Which of these 12 point defects in crystals that contain silicon comes to a maximum gap near the Fermi level of 1.51 eV within 0.09 eV? Candidates are taken one at a time, with PBE calculations in GPAW 26.7.0. Earlier calculations give the following values of change in volume per atom for the candidates.

```
candidate  crystal structure                      defect  change in volume (%)
SiGe                     R3m  Ga-doped, cell of 32 atoms                   0.7
Si5Ge7                  P3m1   B-doped, cell of 36 atoms                  -2.4
Si3Ge3N8                  Pm  Al-doped, cell of 28 atoms                   0.2
Si2GeN4                  R3m   O-doped, cell of 28 atoms                   1.6
Si2Ge                     Cm   B-doped, cell of 24 atoms                  -3.9
Si                   diamond   B-doped, cell of 54 atoms                  -1.7
SiC                   P6_3mc   B-doped, cell of 32 atoms                   1.4
Si11Sn                    Cm  As-doped, cell of 36 atoms                   0.0
YNbSi2O8                 I-4  In-doped, cell of 24 atoms                   8.1
HfSi3O8                 P2/m                     6.25% N                   0.6
Si5GeN8                  I-4  In-doped, cell of 28 atoms                   4.5
SiGeSe2S2                 C2  Te-doped, cell of 36 atoms                   1.4
```

For point defects in crystals that contain silicon, earlier data show a larger maximum gap near the Fermi level mostly accompanying a larger change in volume per atom. That trend informs which candidate comes next.

1. First up is As-doped Si11Sn, which gives 0.41 eV.
2. Since that is too low, In-doped Si5GeN8 is run next for its larger change in volume per atom (4.5 %). It gives 2.56 eV.
3. The last two results, joined by a straight line, point to a change in volume per atom of about 2.3 %. Running O-doped Si2GeN4 (1.6 %), the nearest remaining, gives 1.74 eV.
4. On a straight line through the last two results, the target would lie at a change in volume per atom of roughly 0.8 %. Among the remaining candidates Ga-doped SiGe comes closest, with 0.7 %. It gives 0.31 eV.
5. Below target, hence a candidate with a larger change in volume per atom: B-doped SiC, with 1.4 %, giving 1.52 eV.

That matches the target of 1.51 eV. Search closed after five runs.